## Hunting for a particular minimum direct gap among crystals of space group R3

Here the search runs over 8 crystals of space group R3: the aim is a minimum direct gap of 3.8 eV, within 0.1 eV, and each candidate is calculated on its own with PBEsol+U in SIESTA 5.4.2. The crystal structures had already been relaxed with PBE before these calculations were made. Each candidate comes with a known mean atomic mass, listed here:

```
candidate	mean atomic mass (u)
MgTi2GeO6	29
Li2HfWO6	47
Ca2TiGeO6	30
Mg2TiGeO6	27
Mg2TiSiO6	22
TiBe2GeO6	23
Ti2CdGeO6	38
TiZn2GeO6	35
```

Earlier results for crystals of space group R3 show that those with a higher mean atomic mass mostly have a smaller minimum direct gap, which helps to guide the choice.

1. The first candidate is TiBe2GeO6, with a minimum direct gap of 3.4 eV.
2. The result falls short, pointing to a crystal with a lower mean atomic mass. We take Mg2TiSiO6, at 22 u, and obtain 3.9 eV.

With that result, the search has found its crystal, after two runs.